The question for SiC (zinc blende) is at which biaxial strain in the (111) plane its birefringence reaches 0.006, within 0.002. We are answering it with PBE calculations in Quantum ESPRESSO 7.5. We can carry out the calculations at -1.5, -1, -0.5 and 0 %, and at no other settings.

Starting from 0 %, we get 0.000. A value that is too low from the very end of the range narrows things down to one side. Our next run therefore used -0.5 %, and it returned 0.009. This search finds no suitable setting. The results for -0.5 % and 0 %, which are neighbours, enclose 0.006 without either falling inside the tolerance. -0.5 % gets closest, with 0.009, and a linear interpolation suggests about -0.33 % would be needed.